Search over strain along [010] under uniaxial stress for a chosen volume per atom of Y4BiAsO4 (C2/m)

Runs with MACE-MPA-0 in MACE are used to find the strain along [010] under uniaxial stress at which Y4BiAsO4 (C2/m) reaches a volume per atom of 19.46 Å³. A deviation of up to 0.01 Å³ is accepted. Calculations are available only at -4.5, -3, -1.5 and 0 %.

The starting point is -4.5 %. There the value is 19.25 Å³.

A result that is too low calls for a change of setting. The change is chosen because stretching a crystal usually gives it more volume. -1.5 % is taken next. It yields 19.46 Å³. The target of 19.46 Å³ is reached within the tolerance. The search ends after two runs.